# Adjusting biaxial strain in the (001) plane to reach a given mean nearest-neighbour distance in Si5Ge4C (I-4m2)

Goal: a mean nearest-neighbour distance of 2.3408 Å for Si5Ge4C (I-4m2), within 0.0010 Å, set by biaxial strain in the (001) plane. All runs are GFN1-xTB calculations in tblite. Runs are possible only at -1, 0, +1 and +2 %.

Starting at 0 % gives 2.3318 Å.

Stretching a crystal usually moves its atoms apart. As the value is too low, +2 % is the next setting to try. It gives 2.3495 Å.

From a straight line through the last two points, the target lies near +1.0 %. At +1 %, the nearest setting, the result is 2.3406 Å.

The target is met within the tolerance, which ends the search.